One candidate at a time, PBEsol calculations in VASP give the isotopically pure lattice thermal conductivity at 300 K of 10 crystals that contain selenium until one reaches 8 W/(m K), within 1 W/(m K). Candidates and their transverse speed of sound, from earlier calculations:

| candidate | structure | transverse speed of sound (km/s) |
|---|---|---|
| Cd3TeSeS | Imm2 | 1.65 |
| La2SeO2 | P-3m1 | 2.82 |
| AlAgSeS | I2_12_12_1 | 1.67 |
| MgBeSe2 | P3m1 | 2.49 |
| MgZnSeS | R3m | 2.45 |
| Mg2SeS | P3m1 | 2.43 |
| Cd4Se3S | P-43m | 1.69 |
| Zn2BeSe2S | Imm2 | 2.77 |
| Li6SeS2 | I4/mmm | 3.80 |
| MgZnSe2 | P6_3mc | 2.17 |

In earlier results on crystals that contain selenium, transverse speeds of sound and isotopically pure lattice thermal conductivities at 300 K mostly rise together: a higher transverse speed of sound, a higher isotopically pure lattice thermal conductivity at 300 K. That guides the choice.

AlAgSeS comes first, with an isotopically pure lattice thermal conductivity at 300 K of 1 W/(m K).

To bring the value up, the next candidate has a higher transverse speed of sound: MgBeSe2 (2.49 km/s). It returns 16 W/(m K).

Linear estimate from the last two results: a transverse speed of sound near 2.05 km/s. Of the remaining candidates, MgZnSe2, at 2.17 km/s, comes nearest. Result: 11 W/(m K).

To bring the value down, the next candidate has a lower transverse speed of sound: Cd4Se3S (1.69 km/s). It returns 8 W/(m K).

That matches 8 W/(m K) within the tolerance, so this is the crystal.